**Crystals of space group Pmm2 selected by their minimum direct gap**

Using PBE+U in SIESTA, we calculate the minimum direct gap of 9 crystals of space group Pmm2 one at a time until one reaches 0.98 eV, within 0.07 eV. The geometries were taken from an earlier relaxation with PBE.

For every candidate, the mean atomic mass is known in advance and is given in the following table.

```
candidate   mean atomic mass (u)
HfTiPb2Se6                 111.5
SrCaTi2O6                   31.9
HfTiPb2S6                   83.3
HfSnPb2O6                   80.8
ZrSnPb2O6                   72.0
Sr2TiSnO6                   43.8
TiSnPb2O6                   67.7
Ca2TiSnO6                   34.3
ZrTiPb2O6                   64.9
```

The choice of candidates is guided by earlier results for crystals of space group Pmm2, in which a higher mean atomic mass usually came with a smaller minimum direct gap.

1. The first candidate is TiSnPb2O6, and its minimum direct gap comes out as 1.71 eV.
2. Being above the target, this result leads us to HfSnPb2O6, which has a higher mean atomic mass of 80.8 u. The calculation returns 2.04 eV.
3. For HfSnPb2O6, the value moved the wrong way despite its mean atomic mass, which shows that other factors play a part. The search goes on. Since the value is too high, we move to a crystal with a higher mean atomic mass, namely HfTiPb2Se6 at 111.5 u. Its result is 0.61 eV.
4. That falls short of the target, which points to a lower mean atomic mass. The next candidate is HfTiPb2S6 (83.3 u), and it yields 1.01 eV.

The search thus ends with this crystal, which matches the target of 0.98 eV within the tolerance. In total it took four runs.